Among 8 crystals that contain molybdenum, we look for one with a band gap of 1.029 eV ± 0.040 eV. Candidates are calculated one by one with r2SCAN+rVV10+SOC in the unnamed plane-wave code.

Known formation energies of the candidates, from earlier calculations:

```
candidate  structure  formation energy (eV/atom)
MoTe2            R3m                      -0.293
WMoN2           P3m1                      -0.213
Mo6BC3          Amm2                       0.094
MoSiC2        P6_3mc                       0.230
MoS2        P6_3/mmc                      -1.068
MoSe2       P6_3/mmc                      -0.753
MoTe2       P6_3/mmc                      -0.297
MoSe2            R3m                      -0.752
```

The choice uses a trend from earlier results for crystals that contain molybdenum: where the formation energy is higher, the band gap is mostly smaller.

1. For MoSe2 (R3m), the first candidate, the band gap is 0.976 eV.
2. The result is below the target. A lower formation energy is needed, so MoSe2 (P6_3/mmc) (-0.753 eV/atom) comes next and gives 0.972 eV.
3. MoSe2 (P6_3/mmc) does not follow the guide, as its result moved away from the target. So more than formation energy matters, and the search continues. Since the value is too low, the next candidate has a lower formation energy: MoS2, with -1.068 eV/atom. Result: 1.006 eV.

The search is over: this is the crystal sought. Total: three runs.